The aim is to find the biaxial strain in the (001) plane at which MgF2 (rutile) has a maximum zone-centre phonon frequency without LO shift of 532.20 cm⁻¹, to within 3.00 cm⁻¹. Each run uses PBEsol in VASP. Results can be obtained at -3.6, -2.4, -1.2 and 0 %, but not at intermediate settings.

The search begins at -1.2 %, which gives 523.08 cm⁻¹. The value is below the target, but the direction of change is not yet known. At -3.6 %, a second run gives 557.33 cm⁻¹. A straight line through the last two runs reaches the target at about -1.8 %. The nearest available setting is -2.4 %, which gives 539.94 cm⁻¹. The target of 532.20 cm⁻¹ falls between the results of the neighbouring settings -2.4 % and -1.2 %. Both results lie outside the tolerance, so no setting is found. Of the two, -2.4 % comes closest, with 539.94 cm⁻¹. Interpolating linearly gives about -1.8 %.